**Pressure required for a target volume per atom in S (P3_221)**

The question is which pressure brings the volume per atom of S (P3_221) to 24.245 Å³, with a tolerance of 0.200 Å³. It is answered with revPBE+D3 calculations in SIESTA. Results can be obtained for 0, 1.5, 3 and 4.5 GPa, and for no setting in between or beyond.

The initial run is at 4.5 GPa. It gives 19.259 Å³.

The next run uses 3 GPa and gives 20.229 Å³. It was chosen because the value so far is too low and pressure lowers the volume per atom.

The change was in the right direction but too small. A run further on, at 1.5 GPa, gives 21.700 Å³.

Fitting a straight line to the last two results puts the target near -1.1 GPa. The run is made at 0 GPa, the nearest available setting, giving 24.134 Å³.

The value falls inside the tolerance, which ends the search.

For reference, all runs are tabulated below in the order of execution.

\begin{tabular}{lr}
\hline
pressure (GPa) & volume per atom (Å³) \\
\hline
4.5 & 19.259 \\
3 & 20.229 \\
1.5 & 21.700 \\
0 & 24.134 \\
\hline
\end{tabular}